We seek the strain along [0001] under uniaxial stress at which the mean nearest-neighbour distance of Cu2TeSe (P-6m2) comes to 2.5880 Å, within 0.0010 Å. Each run is a calculation with PBEsol in VASP 6.6.1. Calculations can be run only at the settings -1.6, -0.8, 0, +0.8 and +1.6 %.

The search starts at -1.6 %, where the value is 2.5761 Å. The value so far is too low. It is known that stretching a crystal usually moves its atoms apart. The next setting is therefore 0 %, on the side this points to. It gives 2.5879 Å. This meets the target of 2.5880 Å within the tolerance. The search stops after two runs.